# Finding the biaxial strain in the (0001) plane that gives Cu (hcp) a chosen strain normal to the plane

The biaxial strain in the (0001) plane is varied until the strain normal to the plane of Cu (hcp), calculated with PET-OMAD-S in UPET, lies within 0.1 % of -1.3 %. The choice is limited to -2, -1, +1 and +2 %, since runs are possible only there.

At -1 %, the first run gives 0.7 %.

So far the result is too high, and a crystal that is stretched in a plane usually gets thinner across it. The search therefore continues with +2 %, giving -1.3 %. The target is reached at +2 %, where the value is -1.3 %.